Target mean nearest-neighbour distance for Zr3HfS8 (P-4m2): scan of pressure

The mean nearest-neighbour distance of Zr3HfS8 (P-4m2) is to reach 2.5282 Å within 0.0010 Å. The pressure needed is found by calculations with PBEsol in Quantum ESPRESSO 7.5. Runs are possible only at 0, 1.5, 3 and 6 GPa.

The first run, at 0 GPa, gives 2.5324 Å. It is known that pressure usually brings the atoms closer together. With the value too high, this favours 3 GPa, which gives 2.5189 Å. A straight line through the last two results points to about 0.9 GPa. The nearest setting, 1.5 GPa, gives 2.5255 Å. The available settings cannot reach 2.5282 Å within tolerance. It falls between the results for the neighbours 0 GPa and 1.5 GPa, of which 1.5 GPa is nearer at 2.5255 Å. Linear interpolation suggests a setting of about 0.9 GPa.